Which of 12 crystals of space group I4/mmm has a density of 5.35 g/cm³, to within 0.10 g/cm³? We calculate the density with PET-OMAD-S in UPET, one candidate at a time.

The following table gives the mean atomic mass of all candidates, known before the search begins.

\begin{tabular}{lr}
\hline
candidate & mean atomic mass (u) \\
\hline
TlCu2S2 & 79.1 \\
SrAg2Sn2 & 108.2 \\
Sc3InN4 & 38.2 \\
Nb8In & 95.3 \\
BaRh2As2 & 98.6 \\
Ba2IrO4 & 75.8 \\
Ti2Nb2C3N & 41.4 \\
Sr4As2O & 73.8 \\
PtGe2 & 113.4 \\
YAl2GaN4 & 33.6 \\
Pb4CCl4 & 109.2 \\
Sc3Ga2N5 & 34.4 \\
\hline
\end{tabular}

Among crystals of space group I4/mmm, a higher mean atomic mass has mostly gone together with a higher density in earlier results, and this guides our choice.

We begin with SrAg2Sn2, for which the calculation gives 7.24 g/cm³. Since we are above the target, we choose a crystal with a lower mean atomic mass. Ba2IrO4, at 75.8 u, gives 8.38 g/cm³. The value for Ba2IrO4 lies further from the target, which the rule of thumb did not predict. So the mean atomic mass is not all that matters, and we go on. Since we are above the target, we choose a crystal with a lower mean atomic mass. Sc3Ga2N5, at 34.4 u, gives 5.41 g/cm³. This is the crystal we were looking for, and the search ends here after three runs.